The question is simple: for which biaxial strain in the (001) plane does the minimum direct gap of InHO2 (Pmn2_1) come to 4.137 eV, within a margin of 0.005 eV? Calculations with PBE0@PBE in GPAW 26.7.0 supply the answer. Each structure had first been relaxed with PBE, a separate method from that used for the calculations themselves. The choice is limited, as the calculations can be carried out only at -3.6, -2.4, -1.2 and 0 %.

We begin at 0 %, which yields 3.953 eV. The search began at an extreme setting, and the result came out too low. That leaves settings on one side only. Trying −1.2 % next gives 4.096 eV.

The change was in the right direction, though too small. Pushing on to −3.6 % gives 4.148 eV. Since the results at −3.6 % and −1.2 % bracket the target, we try −2.4 %, which sits between them, and obtain 4.124 eV. No available setting hits the target. The neighbouring settings −3.6 % and −2.4 % bracket 4.137 eV, yet both miss it by more than the tolerance allows. The nearest result comes from −3.6 %, with 4.148 eV. Interpolating linearly between them puts the target at roughly −3.0 %.